At which share of Ag replaced by Cu does the volume per atom of CdAg2I4 (I-42m) come to 35.43 Å³, within 0.30 Å³? This is determined below with PET-OMat-S in UPET. The settings considered here are restricted to 0, 25, 50, 75 and 100 %.

A first calculation at 100 % gives 34.22 Å³. The first calculation used the setting at one end of the range and gave a value below the target. The search was accordingly restricted to the remaining side, where 50 % yielded 37.19 Å³. From a straight line through the two most recent results, the target is expected at about 80 %. The run is made at 75 %, the nearest available setting, and gives 35.62 Å³. With this value, the target of 35.43 Å³ is met within the tolerance, so the search was ended after three runs.